## Determination of the biaxial strain in the (0001) plane that sets the strain normal to the plane of Ba3Nb2ZnO9 (P-3m1)

The task is to find the biaxial strain in the (0001) plane at which the strain normal to the plane of Ba3Nb2ZnO9 (P-3m1) reaches -0.70 %, within 0.10 %. This is determined by calculations with PET-OMat-S in UPET. Settings other than -2.4, -1.2, +1.2 and +2.4 % cannot be run.

A first calculation at +2.4 % yields -1.36 %.

The last value is too low. Because a crystal that is stretched in a plane usually gets thinner across it, the search moves to -1.2 %. The result there is 0.77 %.

A straight line through the last two runs reaches the target at about +1.3 %. The nearest available setting is +1.2 %, which gives -0.72 %.

This is within the tolerance, and the search ends.

The following table lists all runs in chronological order.

| strain (%) | normal strain (%) |
|---|---|
| 2.4 | -1.36 |
| -1.2 | 0.77 |
| 1.2 | -0.72 |